Screening crystals of space group C2/m for a target band gap

Which of 12 crystals of space group C2/m has a band gap of 4.1 eV, within 0.2 eV? Calculations with HSE06@PBE in GPAW 26.7.0 are run for one candidate at a time. All calculations start from structures that had been relaxed with r2SCAN.

The table below lists the candidates together with their mean atomic mass, which is already known.

```
candidate,mean atomic mass (u)
ZnGe2O3,43.11
Ge4Te2SeS,82.09
Ga4GeO8,36.89
Ge6Te3Se2S,84.05
ZnSn2O3,58.47
YGaO3,41.33
GaInO3,46.51
ZrSi2GeO8,29.00
HfSi3S8,43.27
Ta8Ag2O21,64.49
ZnPb2O3,87.96
In2Ge2O7,44.26
```

In crystals of space group C2/m, the band gap and the mean atomic mass have mostly varied in opposite directions in earlier results. The search relies on this tendency when choosing candidates. ZrSi2GeO8 is calculated first. The result is 5.2 eV. The target lies below this value. The next crystal should have a higher mean atomic mass, and ZnGe2O3, at 43.11 u, is chosen. Its result is 2.9 eV. A straight line through the last two results puts the target at a mean atomic mass of about 35.75 u. Of the remaining candidates, Ga4GeO8 comes nearest, with 36.89 u. It gives 4.1 eV. This crystal meets the target of 4.1 eV within the tolerance. Three runs were needed in total.